The question here is which thickness of a hydrogen-capped film with (111) faces sets the ionisation energy of Si (diamond) to 4.824 eV, within 0.009 eV, and we answer it with LDA calculations in GPAW. The calculations start from crystal structures relaxed with PBEsol. Calculations are possible at 6.3, 9.4, 12.6 and 15.7 Å and at no intermediate or further settings.

The first run, at 6.3 Å, gives 5.010 eV. A first result above the target at the outermost setting leaves only one direction open. The search therefore turns to 12.6 Å and finds 4.862 eV. The last step goes the right way but not far enough, so we continue to 15.7 Å and obtain 4.830 eV. This is close enough to the target of 4.824 eV, which ends the search after three runs.